Search over pressure for a target density in LaC2 (I4/mmm)

We asked at which pressure the density of LaC2 (I4/mmm) reaches 5.564 g/cm³, to within 0.030 g/cm³, and answered this with PET-OMAD-S calculations in UPET. Only the settings 0, 2.5, 5, 7.5 and 10 GPa are accessible in these calculations.

The search begins at 0 GPa, with a result of 5.443 g/cm³. At this point the value is too low. It is known that pressure raises the density. Following this, we chose 2.5 GPa, which gives 5.562 g/cm³. With this, the target of 5.564 g/cm³ is met within the tolerance, and the search is finished after two runs.